Screening crystals that contain sulfur for a given density

This section looks for a density of 3.3 g/cm³, within 0.1 g/cm³, among 14 crystals that contain sulfur. We compute the density of each candidate separately, with PET-OMat-S in UPET 0.3.1.

The table below gives the known mean atomic mass of each candidate.

| candidate | mean atomic mass (u) |
|---|---|
| Ba2HfSe2S2 (I4/mmm) | 96.46 |
| Zn6SeS5 (P3m1) | 52.63 |
| LiCu4S4 (P-3m1) | 43.26 |
| Hg3Se2S (P3m1) | 131.96 |
| Cd8Se3S5 (P3m1) | 81.03 |
| Fe8Te6SeS (Amm2) | 82.71 |
| Cs2AlGaS4 (C2) | 61.35 |
| Zn2PbSe2S (P-3m1) | 87.99 |
| LiCuS (half-Heusler) | 34.18 |
| ZnAl2S4 (spinel) | 35.37 |
| BaFe2S3 (Cmcm) | 57.53 |
| NaTiS2 (R-3m) | 33.74 |
| NiS2 (Pa-3) | 40.94 |
| Zn3Sn5SeS7 (P3m1) | 68.32 |

In earlier results for crystals that contain sulfur, the mean atomic mass and the density mostly rise together. A higher mean atomic mass thus points to a higher density. This guides the choice.

The first candidate is Ba2HfSe2S2. Its density comes out at 5.5 g/cm³. This lies above the target. We therefore try Zn6SeS5, whose mean atomic mass is lower, at 52.63 u. Its result is 4.2 g/cm³. Too high. The next candidate should have a lower mean atomic mass. NaTiS2, at 33.74 u, gives 3.0 g/cm³. A linear estimate from the last two results points to a mean atomic mass near 38.46 u. The closest remaining candidate is NiS2 (40.94 u). Its result is 4.6 g/cm³. A straight line through the last two results puts the target at a mean atomic mass of about 35.09 u. Of the crystals left, ZnAl2S4 comes nearest, with 35.37 u. It gives 3.2 g/cm³. This crystal meets the target of 3.3 g/cm³. No more candidates need testing.